### Data for Cs2RbF3 (I4/mmm): minimum direct gap against biaxial strain in the (110) plane

Sought: the biaxial strain in the (110) plane that gives Cs2RbF3 (I4/mmm) a minimum direct gap of 5.96 eV, within 0.01 eV. All runs were made with rSCAN in Quantum ESPRESSO 7.5. Prior to these calculations, all structures were relaxed with PBE. No settings other than -1.2, 0, +1.2 and +2.4 % were considered in the calculations.

The first run, at +1.2 %, gives 5.82 eV. The value is too low. Since one run does not show which way to go, a second run is made at 0 %. It gives 5.93 eV. The last step did not go far enough, although in the right direction. The next run is made at −1.2 %, yielding 5.96 eV. The deviation from the target is within the tolerance. The search was therefore closed.